# Selecting from crystals that contain potassium by effective electron mass

Among 10 crystals that contain potassium, one with an effective electron mass of 2.66 mₑ, within 0.09 mₑ, is sought. The effective electron mass is obtained with LAK in VASP 6.6.1, one candidate per run. The calculations use geometries relaxed earlier with PBE. The table lists the minimum direct gap of each candidate, taken from earlier calculations.

```
candidate         minimum direct gap (eV)
KInBr2 (P-3m1)                       3.16
KLiTa2O6 (Pmm2)                      2.97
KScTi2O6 (Amm2)                      3.76
KTi2BiO6 (Amm2)                      3.55
KHgBr3 (R3c)                         0.81
KNaZn2F6 (Fm-3m)                     4.22
KLaTi2O6 (Amm2)                      3.15
K2CdSiSe4 (I-4)                      2.68
KAgBr2 (P-3m1)                       3.04
KAuBr2 (P-3m1)                       1.57
```

For crystals that contain potassium, earlier results link a larger minimum direct gap with a larger effective electron mass in most cases. Candidates are picked on that basis.

Starting with KScTi2O6, the result is 4.05 mₑ.

The value exceeds the target, so the search moves to a smaller minimum direct gap. K2CdSiSe4, at 2.68 eV, gives 0.30 mₑ.

Joining the two most recent results by a straight line indicates a minimum direct gap of about 3.36 eV. Among those left, KTi2BiO6 (3.55 eV) lies nearest and gives 2.69 mₑ.

This crystal meets the target, which ends the search.